# The minimum direct gap across crystals that contain nitrogen and the search for a chosen value

This section seeks, among 12 crystals that contain nitrogen, a crystal whose minimum direct gap equals 4.44 eV to within 0.20 eV, with each candidate calculated in turn using PW91 as implemented in GPAW.

As a starting point, the table below collects the mean nearest-neighbour distance of each candidate, as obtained in earlier calculations.

\begin{tabular}{lrr}
\hline
candidate & structure & mean nearest-neighbour distance (Å) \\
\hline
ScAlGaN3 & P3m1 & 2.126 \\
Si3N4 & P6\_3/m & 1.749 \\
AlN & rock salt & 2.038 \\
Si3N4 & I-43d & 1.759 \\
WN2 & P6\_3/mmc & 1.637 \\
ScInN2 & P4/mmm & 2.294 \\
ScGaN2 & R-3m & 2.187 \\
YAlN2 & P4/mmm & 2.290 \\
TaNbN2 & Imm2 & 2.223 \\
InAlN2 & P4/mmm & 2.222 \\
Y2AlInN4 & P3m1 & 2.100 \\
BaHfN2 & R3m & 2.151 \\
\hline
\end{tabular}

Previous results for crystals that contain nitrogen suggest an opposing trend: where the mean nearest-neighbour distance is larger, the minimum direct gap is mostly smaller, and the search draws on this.

The search opens with ScInN2, for which the minimum direct gap comes to 0.75 eV. Because the value is below the target, Si3N4 (I-43d) is tried next, since its mean nearest-neighbour distance of 1.759 Å is smaller. It returns 4.21 eV. Drawing a straight line through the two most recent results places the target near a mean nearest-neighbour distance of 1.723 Å, so Si3N4 (P6_3/m), the closest of those left at 1.749 Å, is calculated next and yields 4.43 eV. This is accordingly the crystal that the search set out to find.